We search for the biaxial strain in the (111) plane that brings the mean nearest-neighbour distance of AlAs (zinc blende) to 2.4618 Å ± 0.0004 Å, using PBEsol in VASP. No settings other than -1, -0.5, 0, +0.5 and +1 % can be run.

A first calculation at 0 % returns 2.4600 Å. The current value is too low. It is known that stretching a crystal usually moves its atoms apart. Accordingly, +0.5 % comes next and yields 2.4610 Å.

A straight line through the last two runs reaches the target at about +0.90 %. The nearest available setting is +1 %, which gives 2.4619 Å. The tolerance is met, and the search concludes.

For reference, the full sequence of runs is tabulated below.

| strain (%) | mean nearest-neighbour distance (Å) |
|---|---|
| 0 | 2.4600 |
| 0.5 | 2.4610 |
| 1 | 2.4619 |